This search goes through 11 crystals of space group C2/m to find one whose band gap is 4.685 eV, within 0.200 eV. Candidates are run one at a time with HSE06@PBE in GPAW. The geometries used here come from an earlier relaxation with r2SCAN. Each candidate's mean atomic mass is known in advance. The values are:

```
candidate,mean atomic mass (u)
LaLuO3,72
Mg3Zn2Cd3S8,50
YAl3O6,27
YGaO3,41
Ge4Te3Se,94
Si3GeO8,24
Si,28
Mg5Zn2O7,26
LaLuSe3,110
LaLuS3,82
Ge3PbO8,46
```

The search is guided by a trend seen in earlier results for crystals of space group C2/m. Those with a higher mean atomic mass mostly have a smaller band gap.

First up is Ge4Te3Se, with a result of 0.565 eV.

That is too low, so the next candidate has a lower mean atomic mass: YGaO3, with 41 u. It gives 5.063 eV.

A straight line through the last two results puts the target at a mean atomic mass of about 45 u. Of the candidates left, Ge3PbO8 comes nearest (46 u), and it gives 2.083 eV.

After three runs, the workflow stops without finding a suitable crystal. The earlier results and the search rule point to a mean atomic mass between 41 u and 46 u. No candidate left to try lies in that interval, and the nearest value we obtained was 5.063 eV, for YGaO3.